Target density of Mn2In8CuAu (P422): scan over strain along [110] under uniaxial stress

The density of Mn2In8CuAu (P422) was to be brought to 8.381 g/cm³, within 0.007 g/cm³, by choice of the strain along [110] under uniaxial stress. The runs used PBE in VASP 6.6.1. No runs were possible between or beyond the listed settings, which were -2, -1, 0, +1 and +2 %.

At 0 %, the first run gave 8.344 g/cm³. The value so far was too low. Since stretching a crystal usually lowers its density, the next run used −1 %, which gave 8.376 g/cm³. The result fell within the tolerance, and no further runs were needed.